To find a minimum direct gap of 1.81 eV, within 0.20 eV, among 8 crystals of space group P3_121, I ran PBEsol calculations in GPAW 26.7.0 for one candidate after another. The crystal structures had been relaxed with PBE before these calculations.

The mean atomic mass is already known for all candidates:

```
candidate  mean atomic mass (u)
SnO2                      50.24
BeF2                      15.67
SiO2                      20.03
GaAsO4                    34.77
GaPO4                     27.45
BeH2                       3.68
BeCl2                     26.64
BeBr2                     56.27
```

Among crystals of space group P3_121, a higher mean atomic mass has generally gone together with a smaller minimum direct gap in earlier results. The selection here is guided accordingly. The calculation for GaPO4, the first candidate, gives 4.49 eV. That is too high, so the next candidate should have a higher mean atomic mass: SnO2, at 50.24 u. It gave 1.87 eV. The result agrees with 1.81 eV, which identifies this crystal as the one sought.